I looked for a crystal with a band gap of 0.6 eV, within 0.1 eV, among 12 crystals that contain gallium, working through them one at a time with PBE in SIESTA. The crystal structures themselves had been relaxed beforehand with PBEsol. The mean atomic mass, which did not need calculating, is given for each candidate in the table below.

```json
[
  {"candidate": "GaAgSO (P3m1)", "mean atomic mass (u)": 56.41},
  {"candidate": "AlGaRu2 (P4/mmm)", "mean atomic mass (u)": 74.71},
  {"candidate": "ScGaO3 (C2/m)", "mean atomic mass (u)": 32.54},
  {"candidate": "YScGa2N4 (P3m1)", "mean atomic mass (u)": 41.17},
  {"candidate": "Sc2Ga2SiO8 (C2/m)", "mean atomic mass (u)": 29.65},
  {"candidate": "Sc2AlGaSiO8 (Cm)", "mean atomic mass (u)": 26.36},
  {"candidate": "AlGa4Sb5 (R3m)", "mean atomic mass (u)": 91.47},
  {"candidate": "GaInSbN (R3m)", "mean atomic mass (u)": 80.08},
  {"candidate": "Ga5InAs2N8 (P-42m)", "mean atomic mass (u)": 45.33},
  {"candidate": "AlGa2SbAs2 (Pmn2_1)", "mean atomic mass (u)": 73.01},
  {"candidate": "Ga2SbAs (Cm)", "mean atomic mass (u)": 84.03},
  {"candidate": "AlGaSbAs (R3m)", "mean atomic mass (u)": 73.35}
]
```

The choice was guided by earlier results for crystals that contain gallium, where those with a higher mean atomic mass mostly have a smaller band gap.

1. The first candidate was AlGaRu2, with a band gap of 0.0 eV.
2. Being too low, the result pointed to a crystal with a lower mean atomic mass. That was AlGa2SbAs2, at 73.01 u, with a result of 0.7 eV.

That makes this crystal the one being looked for, and the search stops here.